At which share of Mo replaced by Fe does the lattice parameter c of MoTe2 (R3m) reach 21.0354 Å, within 0.0010 Å? I ran rev-vdW-DF2 calculations in VASP 6.6.1 to find out. Calculations were possible at 0, 8.33, 14.29 and 25 %, and at no other settings.

The first calculation, at 25 %, gives 20.6761 Å.

The value from the first run is too low, and that run used the end setting of the range. So the only settings worth trying are on the opposite side. With 8.33 % the result is 21.0349 Å.

Close enough to the target of 21.0354 Å. Done after two runs.